The question is which of 9 crystals of space group C2/m reaches a band gap of 3.189 eV, with a tolerance of 0.100 eV. Candidates are calculated individually with LDA in GPAW 26.7.0. All structures had previously been relaxed with PBEsol. For each candidate, the mean atomic mass is available in advance:

```
candidate   mean atomic mass (u)
Zn3Si2GeN6                  34.1
Si3GeO8                     23.7
In3Au5O4                   116.1
Al4Ni3                      40.6
HfTiO4                      48.4
Co2PdPt                    104.8
Ga2HgSe2                    99.6
V2CdO6                      34.5
CoWMo2                     108.7
```

The candidates are crystals of space group C2/m. For such crystals of space group C2/m, earlier results link a higher mean atomic mass with a smaller band gap in most cases. The choice relies on this link. For the first candidate, Si3GeO8, the band gap comes out as 3.804 eV. The value exceeds the target, so the search moves to a higher mean atomic mass. Al4Ni3, at 40.6 u, gives 0.000 eV. On a linear estimate, the target corresponds to a mean atomic mass of about 26.4 u. Among the candidates not yet tried, Zn3Si2GeN6 is closest with 34.1 u. Its result is 1.460 eV. Result of the search: no match. To meet the target of 3.189 eV, the wanted crystal should have a mean atomic mass between 23.7 u and 34.1 u, judging from the computed values and the rule used to choose candidates. No untried candidate lies in this range. The best result was 3.804 eV, for Si3GeO8.